We look for the pressure that brings the change in volume per atom of Sn (I4_1/amd) to -9.48 %. A deviation of 0.40 % is allowed. The method is PBE, in VASP 6.6.1. We can run the calculation at 2, 4, 6 and 8 GPa only.

We begin at 2 GPa and get -3.66 %.

The first run sat at an end of the range. Its value was too high. So only the settings on one side are left. We try 6 GPa next and get -9.22 %.

The result is close enough to -9.48 %. The search ends after two runs.